AlCo2Ag2As (P3m1): setting the volume per atom by strain along [0001] under uniaxial stress

The task: find the strain along [0001] under uniaxial stress at which the volume per atom of AlCo2Ag2As (P3m1) comes to 15.47 Å³, within 0.02 Å³. The runs use PBE in VASP. Each run must use one of the listed settings. These are 0, +1.5, +3 and +4.5 %.

We start at 0 %. The result is 15.36 Å³.

Our value is too low. Because stretching a crystal usually gives it more volume, the search moves toward +3 %. That run gives 15.59 Å³.

Draw a straight line through the last two results. It hits the target at about +1.4 %. We run the nearest setting, +1.5 %, and get 15.47 Å³.

That is close enough to 15.47 Å³. The search stops after three runs.